Among 13 crystals of space group Pna2_1, a crystal with a volume per atom of 9.455 Å³ (tolerance 0.600 Å³) is sought. Each candidate is calculated separately with PET-OMat-S+D3(BJ) in UPET.

The mean atomic mass of each candidate is already known and is listed below.

| candidate | mean atomic mass (u) |
|---|---|
| CdP2 | 58.12 |
| ZnCl2 | 45.43 |
| MgGeN2 | 31.24 |
| ZnGeP2 | 49.99 |
| Al2O3 | 20.39 |
| LiH3CO3 | 8.75 |
| MgGeP2 | 39.72 |
| ZnGeN2 | 41.51 |
| MgGeAs2 | 61.69 |
| ZnGeAs2 | 71.96 |
| MgGeSb2 | 85.11 |
| MgSiN2 | 20.10 |
| TiZnO3 | 32.25 |

In earlier results for crystals of space group Pna2_1, crystals with a higher mean atomic mass mostly also had a larger volume per atom, and this is used to direct the search.

Candidate 1: ZnGeP2. Calculated volume per atom: 19.757 Å³. Since the value exceeds the target, the search moves to a lower mean atomic mass. Al2O3, at 20.39 u, gives 9.081 Å³. The value lies within the tolerance around the target of 9.455 Å³, so this crystal is the one sought.